**Search over biaxial strain in the (001) plane for a chosen volume per atom of TbSe (rock salt)**

The target is a volume per atom of 23.712 Å³ for TbSe (rock salt), with a tolerance of 0.080 Å³. The setting varied is the biaxial strain in the (001) plane. Each run uses CHGNet 0.3.0 in the chgnet package. Calculations are available only at -2, -1, 0, +1 and +2 %.

The first run is at +1 %. It gives 24.868 Å³. A result that is too high calls for a change of setting. The change is chosen because stretching a crystal usually gives it more volume. 0 % is taken next. It yields 24.459 Å³. A straight line through the last two runs reaches the target at about -1.8 %. The nearest available setting is -2 %. It gives 23.671 Å³. The result matches the target of 23.712 Å³ within the tolerance. No further run is needed.